At which biaxial strain in the (11-20) plane does the volume per atom of Mg2Zn3CdSe6 (P3m1) reach 24.64 Å³, within 0.03 Å³? Calculations with PBEsol in VASP answer this. Only the values -1, -0.5, 0, +0.5 and +1 % can be sampled in the calculations.

The search begins at 0 %, which gives 24.57 Å³. The value so far is too low. We know that stretching a crystal usually gives it more volume. The next run therefore used +0.5 %. It gave 24.70 Å³. We found no setting that fits. 0 % and +0.5 % are neighbouring settings, and their results bracket the target of 24.64 Å³. Both fall outside the tolerance. +0.5 % gives the closest value, 24.70 Å³. A straight line between the two results meets the target at about +0.27 %.